This section searches for the biaxial strain in the (0001) plane at which AlIn3O6 (R3) has a minimum direct gap of 2.108 eV, within 0.010 eV. The runs use LDA in GPAW 26.7.0. Results are available for -1.6, -0.8, 0, +0.8 and +1.6 %, and nowhere in between.

First, at 0 %: 2.007 eV. Too low so far. A single point cannot tell which way the value moves, so another run is made at −1.6 %, giving 2.104 eV. That result is close enough to 2.108 eV, and the search stops after two runs.